### Target band gap among crystals that contain selenium

Which of 11 crystals that contain selenium has a band gap of 1.165 eV, within 0.100 eV? The band gap is calculated with RPBE in PySCF 2.15.1, one candidate at a time. Before these calculations, each structure was relaxed with PBEsol. Each candidate's mean atomic mass is known beforehand and listed below.

\begin{tabular}{lr}
\hline
candidate & mean atomic mass (u) \\
\hline
CaSc2Te2Se2 (P2/m) & 78 \\
Hg3SeS2 (P-3m1) & 124 \\
HfSn3Se8 (Pm-3m) & 97 \\
CaSe (rock salt) & 60 \\
BiSbSe3 (Pnma) & 114 \\
La2SeO2 (P-3m1) & 78 \\
CsK3Se6 (Cm) & 72 \\
CdSe (zinc blende) & 96 \\
AlAgSeS (I2\_12\_12\_1) & 61 \\
K2Se (antifluorite) & 52 \\
Pb3SeS2 (P-3m1) & 127 \\
\hline
\end{tabular}

Earlier results for crystals that contain selenium show that a higher mean atomic mass mostly goes with a smaller band gap. This guides the choice among the candidates.

For HfSn3Se8, the first candidate, the band gap is 0.000 eV.

The result is too low, so AlAgSeS follows, with a lower mean atomic mass of 61 u. It yields 1.678 eV.

A straight line through the last two points calls for a mean atomic mass of about 72 u. CsK3Se6, whose mean atomic mass is 72 u, comes nearest and gives 0.769 eV.

Mean atomic mass of the wanted crystal, as inferred from the results and the search rule: between 61 u and 72 u. No untried candidate lies in this range, so the search stops here. The closest value, 0.769 eV, belongs to CsK3Se6.